Calculations with AK13 in VASP 6.6.1 are carried out on 10 crystals that contain nitrogen, one at a time, to find one with a band gap of 1.63 eV, within 0.08 eV. The crystal structures used in these calculations had previously been relaxed with r2SCAN. The mean atomic mass is already known for each candidate and is listed in the following table.

```
candidate	mean atomic mass (u)
GaIn3N4 (Cm)	58.8
CdCN2 (R-3m)	38.1
CuAsN2 (I-42d)	41.6
AlGaIn2N4 (R3m)	47.8
ScAl2InN4 (P2/m)	33.7
Sc2AlN3 (P-3m1)	26.5
InN (wurtzite)	64.4
ScAl2GaN4 (P2/m)	28.1
AlGa3InN5 (R3m)	42.1
Sc2InN3 (P-3m1)	41.1
```

In earlier results for crystals that contain nitrogen, those with a higher mean atomic mass have mostly shown a smaller band gap. The search makes use of this relation when selecting candidates.

For AlGa3InN5, the first crystal considered, the calculation gives 1.47 eV.

The value lies below the target. The search therefore moves to Sc2InN3, whose mean atomic mass of 41.1 u is lower, and obtains 1.66 eV.

This crystal meets the criterion, and no further candidates need to be examined.